### Searching point defects in crystals that contain oxygen for a target change in volume per atom

The task is to find, among 11 point defects in crystals that contain oxygen, a crystal with a change in volume per atom of 1.756 %, to within 0.100 %, calculating one candidate at a time with PBEsol in GPAW 26.7.0.

To start with, this is the distance to the site's neighbours of each candidate from earlier calculations:

```
candidate  crystal structure                      defect  mean distance to neighbours (Å)
CuRhO2                  R-3m  Pb-doped, cell of 28 atoms                           2.3508
YVO4                I4_1/amd  Ti-doped, cell of 36 atoms                           1.8022
SrTiO3                I4/mcm  Sn-doped, cell of 40 atoms                           2.0285
MgZn5O6                 P3m1  Cl-doped, cell of 36 atoms                           2.4181
AlInCdO4                 R3m  Cl-doped, cell of 28 atoms                           2.4218
SnSiO4               P-42_1m                     12.5% N                           2.0722
HfTiO4              P2_12_12                     6.25% F                           2.1772
Sr3AlO4F              I4/mcm  Ge-doped, cell of 36 atoms                           1.9059
CeRuPO                P4/nmm                       25% N                           2.2786
CsCuO                   Cmcm  Pb-doped, cell of 36 atoms                           2.2455
NaScO2                  R-3m  Pb-doped, cell of 28 atoms                           2.3210
```

What guides the choice is a trend in earlier results for point defects in crystals that contain oxygen: where the distance to the site's neighbours is larger, the change in volume per atom is mostly larger too.

We start with Cl-doped AlInCdO4, and its change in volume per atom comes out as 3.961 %. We're above the target, so we pick SnSiO4 with 12.5% N, whose distance to the site's neighbours of 2.0722 Å is smaller. That gives 1.708 %. That settles it: this crystal is the one we were looking for.